**A target ionisation energy among films that contain hafnium**

The task is to find, among 9 films that contain hafnium, a crystal whose ionisation energy is 8.843 eV within 0.200 eV. The calculations use HSE06@PBE in GPAW 26.7.0. They are done one candidate at a time. The crystal structures were relaxed beforehand with PBE.

The following table lists the band gap of the candidates. All values come from earlier calculations.

\begin{tabular}{lrrr}
\hline
candidate & crystal structure & film & band gap (eV) \\
\hline
MgHfN2(110) & I-42d & 8.6 Å & 2.372 \\
HfC(110) & zinc blende & 7.1 Å & 1.032 \\
Hf5Se2O8(001) & – & 13 Å, Se at the surface & 3.363 \\
HfSiO4(110) & I4\_1/amd & 4.7 Å & 5.677 \\
HfGeO4(001) & I4\_1/a & 8.0 Å & 5.269 \\
HfSnS4(110) & Imma & 10.4 Å & 1.878 \\
HfSnO4(001) & P2/c & 10.6 Å & 3.866 \\
HfAl2CdO6(11-20) & P-3m1 & 6.8 Å & 3.742 \\
HfO2(001) & rutile & 14.6 Å & 5.203 \\
\hline
\end{tabular}

Among films that contain hafnium, a larger band gap mostly goes with a higher ionisation energy. Earlier results show this. It guides which candidate to try next.

We calculate Hf5Se2O8(001) first. Its ionisation energy is 6.804 eV. We are below the target. We pick a crystal with a larger band gap. That is HfGeO4(001), with 5.269 eV, and it gives 8.822 eV. This crystal is the one sought. The search took two runs.